Required biaxial strain in the (010) plane for a given mean nearest-neighbour distance of NbW2MoS8 (Pmm2)

Goal: find the biaxial strain in the (010) plane that brings the mean nearest-neighbour distance of NbW2MoS8 (Pmm2) to 2.406 Å within 0.001 Å, using PBE+D3(BJ) calculations in the unnamed plane-wave code. For this check, calculations are possible at -2, -1, 0, +1 and +2 % only, and I cannot add intermediate settings.

The first run, at 0 %, gives 2.411 Å. It is known that stretching a crystal usually moves its atoms apart. The value I have is too high, so I stepped to -1 % on the appropriate side and obtained 2.405 Å. This value is acceptable, and I stopped the search. An interpolation between the runs puts the exact value of 2.406 Å at about -0.83 %.